# Screening of crystals with the rock-salt structure for a target minimum direct gap

From a set of 13 crystals with the rock-salt structure, a crystal with a minimum direct gap of 5.7 eV, within 0.3 eV, is to be found by successive G0W0@PBE calculations with VASP. The geometries used here were obtained from an earlier relaxation with PBEsol.

The following table gives the mean atomic mass of each candidate, which is known in advance.

| candidate | mean atomic mass (u) |
|---|---|
| AgI | 117 |
| CsF | 76 |
| RbF | 52 |
| NaH | 12 |
| SrSe | 83 |
| TlCl | 120 |
| CaS | 36 |
| KF | 29 |
| LiF | 13 |
| BeS | 21 |
| NaI | 75 |
| NaF | 21 |
| BaSe | 108 |

The choice of candidates is guided by earlier results for crystals with the rock-salt structure, in which those with a higher mean atomic mass mostly show a smaller minimum direct gap.

1. For TlCl, chosen as the starting candidate, the minimum direct gap is found to be 3.5 eV.
2. Since this result is too low, a crystal with a lower mean atomic mass is selected next: SrSe, with 83 u, which gives 4.1 eV.
3. The result lies below the target, and the next candidate is therefore RbF, whose mean atomic mass is lower at 52 u. A value of 9.1 eV is obtained.
4. Linear estimation based on the last two results indicates a mean atomic mass of roughly 73 u. The candidate nearest to this, NaI at 75 u, results in 5.8 eV.

With this value, the target of 5.7 eV is reached, and this crystal was taken as the answer after four runs.